Which of these 13 crystals that contain boron has an elastic constant C11 of 403 GPa, within 10 GPa? I calculate the elastic constant C11 one candidate at a time, with PET-MAD-S 1.6+D3(BJ) in UPET. Known mean nearest-neighbour distances of the candidates, from earlier calculations:

| candidate | structure | mean nearest-neighbour distance (Å) |
|---|---|---|
| B6Sb | R-3m | 1.802 |
| ZnAlBS4 | I-4 | 2.034 |
| GaCu2BSe4 | I-4 | 2.201 |
| B7Sb4P3 | R3m | 2.067 |
| GaBP2 | R3m | 2.065 |
| AlBPN | P-6m2 | 1.819 |
| InBPN | P3m1 | 1.812 |
| GaBAsN | P-6m2 | 1.886 |
| SiBPN4 | R3 | 1.493 |
| AlBAsN | P-6m2 | 1.867 |
| Al2BAsP2 | I-4m2 | 2.227 |
| B4PN3 | R-3m | 1.509 |
| GaBN2 | P-6m2 | 1.686 |

Previous results for crystals that contain boron link mean nearest-neighbour distance and elastic constant C11. Those with a larger mean nearest-neighbour distance mostly have a lower elastic constant C11, and I choose on that basis. B7Sb4P3 comes first. It gives 279 GPa. Below target. The next choice is AlBAsN, with a smaller mean nearest-neighbour distance of 1.867 Å, giving 416 GPa. A linear estimate gives a mean nearest-neighbour distance of about 1.886 Å. Among the remaining candidates, GaBAsN is closest with 1.886 Å. It gives 401 GPa. That matches 403 GPa, so the search ends here.